The question addressed is at which biaxial strain in the (001) plane the density of Mn6PdRuN2 (P4/mmm) comes to 8.07 g/cm³, within 0.02 g/cm³. It is answered with SevenNet-0 calculations in SevenNet. Runs are possible only at the following settings: -0.75, 0, +0.75 and +1.5 %.

At −0.75 %, a value of 8.44 g/cm³ is obtained in the first run. Because stretching a crystal usually lowers its density, and the value so far is too high, the search was moved to +0.75 %. A value of 8.20 g/cm³ was found.

From a straight line through the two most recent results, the target is expected near +1.56 %. At +1.5 %, the closest available setting, 8.08 g/cm³ is obtained. The result is close enough to 8.07 g/cm³, so the search is ended. In total, three runs were made.

The runs described above are collected in the following table in chronological order.

| strain (%) | density (g/cm³) |
|---|---|
| −0.75 | 8.44 |
| 0.75 | 8.20 |
| 1.5 | 8.08 |